This search finds the biaxial strain in its plane for which ZrHf2Se6 (single layer) reaches an electron affinity of 5.01 eV, with a tolerance of 0.01 eV. Runs use PBEsol in VASP. Calculations can be set up at -1.5, 0, +1.5 and +3 % and at no other settings.

Starting at -1.5 % gives 5.14 eV.

The first run already used a setting at the end of the range, and its value came out too high. That leaves only the settings on one side of it, so the next run uses 0 %. It gives 5.10 eV.

A linear estimate from the last two runs puts the target at about +3.4 %. The run at +3 %, the closest setting, gives 5.02 eV.

That meets the target within the tolerance. The search stops here after three runs.